The uniaxial stress of GeSn (Imm2) is to be brought to -0.5 GPa, within 0.1 GPa, by choosing the strain along [010] under uniaxial stress. MACE-MPA-0 calculations in MACE are used. Calculations are available only at -2, -1, +1 and +2 %.

The first run is made at +1 %. The result is 0.4 GPa. So far the value was too high. The search moved to -1 % because more stretching needs more tensile stress. This run gave -0.5 GPa. This is within the tolerance, and the search ended.